# Selection of a crystal by ionisation energy from films with (101) faces

We sought, among 8 films with (101) faces, a crystal with an ionisation energy of 3.70 eV to within 0.10 eV. Candidates were calculated one after another with LDA using VASP 6.6.1.

Earlier calculations provide the mean nearest-neighbour distance for all candidates, as summarised below.

| candidate | crystal structure | film | mean nearest-neighbour distance (Å) |
|---|---|---|---|
| Bi2SeO2(101) | I4/mmm | 11.0 Å | 2.344 |
| GeO2(101) | rutile | 7.2 Å | 1.827 |
| Ge3Se2O4(101) | – | 7 Å, Se at the surface | 1.967 |
| Ge3S2O4(101) | – | 7 Å, S at the surface | 1.938 |
| YClO(101) | P4/nmm | 6.6 Å | 2.319 |
| InTlSe2(101) | I4/mcm | 7.6 Å | 2.672 |
| SiO2(101) | P4_12_12 | 8.0 Å | 1.625 |
| Mg4SiGe(101) | P4/mmm | 3.6 Å | 2.673 |

For films with (101) faces, earlier results indicate that the ionisation energy is mostly lower where the mean nearest-neighbour distance is larger. The search made use of this relation.

The search started with SiO2(101), whose ionisation energy comes out as 8.91 eV. To lower the result, we selected a crystal with a larger mean nearest-neighbour distance: Mg4SiGe(101), at 2.673 Å. Its calculation yields 3.68 eV. As this value matches the target within the tolerance, the search ends with this crystal, after two runs in total.